## Tuning the mean nearest-neighbour distance of CaO (rock salt) by pressure

I wanted to know at which pressure the mean nearest-neighbour distance of CaO (rock salt) reaches 2.3198 Å, within 0.0040 Å. I answered this with calculations using r2SCAN in VASP 6.6.1. Only the settings 0, 4, 8 and 16 GPa are open to calculation here.

My first run was at 0 GPa, and the result is 2.4042 Å. The current value is too high. From physics, pressure usually brings the atoms closer together. The next setting is therefore 8 GPa, and there the value is 2.3565 Å. Taking the last two runs and joining them by a straight line gives about 14.2 GPa for the target. Running 16 GPa, the closest available, gives 2.3190 Å. I accepted this value, since it lies within the tolerance, and made no further runs.